**Computational screening of crystals that contain gallium by band gap**

Among 11 crystals that contain gallium, we search for one with a band gap of 0.91 eV within 0.06 eV. Candidates are computed one by one using PBEsol in VASP. The table below lists the mean nearest-neighbour distance of each candidate, known from earlier calculations.

```
candidate	mean nearest-neighbour distance (Å)
VMnGaNi (F-43m)	2.47
Ga2InAu2 (P6_3/mmc)	2.65
Al2GaAu3Te6 (Cm)	2.64
Al3Ga2As4P (R3m)	2.43
Al2GaSbAs2 (I-4m2)	2.51
AlGa2AsP2 (C222_1)	2.38
GaIn3Te2S4 (Cm)	2.44
GaInO3 (P6_3/mmc)	1.99
Sc6GaBiC2 (P4/mmm)	2.41
Na2AlGaO4 (Pc)	1.92
Ga3In4AsP6 (R3m)	2.45
```

The choice of candidates relies on a trend from earlier results for crystals that contain gallium: a larger mean nearest-neighbour distance mostly goes with a smaller band gap.

The calculation for GaIn3Te2S4 comes first and returns 1.57 eV. Next is Al2GaAu3Te6, whose mean nearest-neighbour distance of 2.64 Å is larger. Its result is 0.00 eV. Next comes Al2GaSbAs2, whose mean nearest-neighbour distance of 2.51 Å is closest to the linear estimate of 2.52 Å. Its result is 0.88 eV. With this, the crystal sought is found after three runs.